This section determines the strain along a shortest lattice vector under uniaxial stress at which WSeS (single layer) has a minimum direct gap of 1.879 eV, within 0.006 eV, using PBEsol in GPAW. Calculations can only be run at -0.75, 0, +0.75 and +1.5 %.

Starting at 0 %, the calculation yields 1.834 eV.

Too low so far. A single run cannot show the direction, so the next run is at +1.5 %, which gives 1.756 eV.

The last two runs, joined by a straight line, point to about -0.87 %. Taking the nearest setting, -0.75 %, gives 1.879 eV.

The target of 1.879 eV is met within the tolerance, and no further runs are needed.